Using VASP 6.6.1 with rev-vdW-DF2, we search for the biaxial strain in the (0001) plane at which WMoTe3S (P3m1) reaches a volume per atom of 22.567 Å³, within 0.070 Å³. Calculations are available only at the following settings: -2, -1, 0, +1 and +2 %.

The first run, at 0 %, gives 23.271 Å³. The value so far is too high. Since stretching a crystal usually gives it more volume, the next setting should lie on the side this indicates, so we try -1 %. It gives 22.913 Å³. Taking the last two runs and joining them with a straight line, we expect the target at roughly -2.0 %. The closest available setting, -2 %, gives 22.562 Å³. This lies close enough to the target, and we stop here.